What biaxial strain in the (10-10) plane brings the volume per atom of Te (P3_121) to a target value

Here the goal is a volume per atom of 34.5 Å³ for Te (P3_121), within 0.1 Å³, and the setting to vary is biaxial strain in the (10-10) plane. All runs use PBE in GPAW 26.7.0. Runs were only possible at -1.5, -0.75, 0, +0.75 and +1.5 %, so the answer is limited to those points.

A first run at 0 % yields 34.7 Å³. Here the physics helps: stretching a crystal usually gives it more volume. With the current value too high, the search moves to -1.5 %, giving 34.3 Å³. The last two results, joined by a straight line, hit the target at roughly -0.75 %. So next is -0.75 %, giving 34.5 Å³. That matches 34.5 Å³ within tolerance, so the search is done.